The task: among 11 bismuth-doped crystals, find one with a substitution energy of 1.68 eV, within 0.05 eV. Each candidate takes a PET-OMAD-S calculation in UPET, run one after another.

We start from the change in volume per atom values of the candidates, which come from earlier calculations:

```
candidate,crystal structure,defect,change in volume (%)
SiGe7,P3m1,"Bi-doped, cell of 32 atoms",3.1
ZnCdHg2Te4,I-4,"Bi-doped, cell of 32 atoms",2.1
Ge4Te2SeS,Pm,"Bi-doped, cell of 32 atoms",1.4
Ag,P6_3/mmc,"Bi-doped, cell of 48 atoms",1.6
Si2Ge3C,P3m1,"Bi-doped, cell of 24 atoms",3.6
NiPdSiGe,Pm,"Bi-doped, cell of 32 atoms",2.9
NbO,Pm-3m,"Bi-doped, cell of 24 atoms",4.0
ZnCdTe2,P-4m2,"Bi-doped, cell of 32 atoms",3.1
Si2Ge2SnC,Cm,"Bi-doped, cell of 36 atoms",0.9
Si7Ge,Pm,"Bi-doped, cell of 32 atoms",2.0
ScTaPb2O6,Pmm2,"Bi-doped, cell of 40 atoms",0.0
```

Earlier results show a rule for bismuth-doped crystals: if the change in volume per atom is larger, the substitution energy is mostly higher too. The choice follows this rule. The calculation for Bi-doped ZnCdHg2Te4, the first candidate, gives 1.17 eV. The result is below the target, so we move to a larger change in volume per atom. The crystal Bi-doped NiPdSiGe, at 2.9 %, gives 1.35 eV. That is too low, so the next crystal should have a larger change in volume per atom: Bi-doped SiGe7, with 3.1 %. It gives 1.02 eV. The result for Bi-doped SiGe7 moved away from the target, against the rule of thumb, so change in volume per atom is not all that counts. We continue the search. Since the value is too low, the next candidate has a larger change in volume per atom: Bi-doped NbO with 4.0 %, giving 4.27 eV. The result is above the target, so we move to a smaller change in volume per atom. The crystal Bi-doped Si2Ge3C, at 3.6 %, gives 1.70 eV. This crystal meets the target within the tolerance, and the search ends after five runs.